Which of these 12 films that contain tellurium reaches an ionisation energy of 5.28 eV, to within 0.06 eV? Candidates were calculated one by one, HSE06@PBE in GPAW. The structures had been relaxed with PBE beforehand.

The table lists the band gap for each candidate, from previous calculations.

```
candidate	crystal structure	film	band gap (eV)
Cd3TeSeS(010)	Imm2	4.4 Å	2.35
Li6TeO6(10-11)	R-3	10.0 Å	4.39
ZnCdHgTe3(010)	Cm	9.2 Å	1.78
Mg2ZnTe2S(11-20)	P3m1	6.5 Å	2.84
Te5Se(100)	P2	17.4 Å	0.75
Cd3TeSe2(11-20)	P3m1	4.5 Å	2.61
Pb2TeS(110)	P4/mmm	6.3 Å	1.31
BeTe(10-10)	wurtzite	13.8 Å	2.75
KInTe2(101)	I4/mcm	11.3 Å	1.97
Pb3TeSeS(010)	Imm2	9.5 Å	1.20
AlGaTeO6(100)	P-42_1m	4.6 Å	3.55
ZnCdTeSe(11-20)	R3m	6.6 Å	2.26
```

Previous results for films that contain tellurium say that a larger band gap mostly means a higher ionisation energy, at least within this group. The search relies on that.

The first run, for Li6TeO6(10-11), gives 6.33 eV.

That is above target. Next is AlGaTeO6(100), with a smaller band gap of 3.55 eV. Result: 9.42 eV.

AlGaTeO6(100) breaks the expected trend, which shows that band gap does not account for everything. Since the value is too high, a smaller band gap is needed. Te5Se(100), with 0.75 eV, gives 5.25 eV.

That is close enough to 5.28 eV to be within the tolerance, so this crystal is the one sought.